## Target band gap of Zn3Se2S (Cmc2_1): determination of the biaxial strain in the (100) plane

Target: a band gap of 1.616 eV for Zn3Se2S (Cmc2_1), within 0.006 eV, set by biaxial strain in the (100) plane. Runs use PBE in GPAW 26.7.0. Structures had been relaxed with r2SCAN before these calculations. The choice of setting is restricted to -4.5, -3, -1.5 and 0 %.

The search begins at -3 %, giving 1.708 eV. Too high, with no direction known from one run. A second run at -1.5 % gives 1.667 eV. A straight line through the last two runs reaches the target at about +0.4 %. The nearest available setting, 0 %, gives 1.619 eV. The target 1.616 eV is met within the tolerance, which ends the search after three runs.